## Mean nearest-neighbour distance of TaNbN (Cm) as a function of biaxial strain in the (001) plane

For TaNbN (Cm), the biaxial strain in the (001) plane is varied until the mean nearest-neighbour distance is within 0.0020 Å of 2.1375 Å. All runs use PBEsol in Quantum ESPRESSO 7.5. No runs are provided outside the set 0, +1.5, +3 and +4.5 %.

The search starts at +4.5 %, which gives 2.1768 Å. Value so far: too high. Physically, stretching a crystal usually moves its atoms apart. The search therefore moves to +3 %, with the result 2.1630 Å. The last two runs, joined by a straight line, give an estimate of +0.2 %. At 0 %, the nearest setting available, the result is 2.1383 Å. This value meets the target within the tolerance, and the search is finished after three runs.